Finding the right biaxial strain in the (001) plane for a chosen volume per atom in Mg4Te2SeS (P-42m)

At which biaxial strain in the (001) plane does the volume per atom of Mg4Te2SeS (P-42m) reach 29.36 Å³, within 0.02 Å³? Calculations with MACE-MPA-0 in MACE can answer this. Runs were possible at a fixed set of settings only. These were -1, -0.5, 0, +0.5 and +1 %.

The first run is at −0.5 %. It gives 29.46 Å³. The current value is too high. Here the physics helps, since stretching a crystal usually gives it more volume. The next setting is therefore −1 %. It gives 29.35 Å³. Done. At −1 %, we get 29.35 Å³. In total, the search needed two runs. The runs suggest, by interpolation, that 29.36 Å³ itself is reached at about −0.955 %.